For ZnS (P6_3mc), the band gap should reach 2.51 eV, give or take 0.01 eV. The setting varied is the biaxial strain in the (0001) plane, and each run uses SCAN in VASP 6.6.1. The structures used here come from an earlier relaxation with r2SCAN. Runs are available only at the following settings: -1.6, -0.8, 0, +0.8 and +1.6 %.

At 0 %, the starting point, the result is 2.68 eV. That is too high. One run does not show which way to go, so a second run follows at +1.6 %. It gives 2.51 eV. That is within the tolerance, so the search ends here.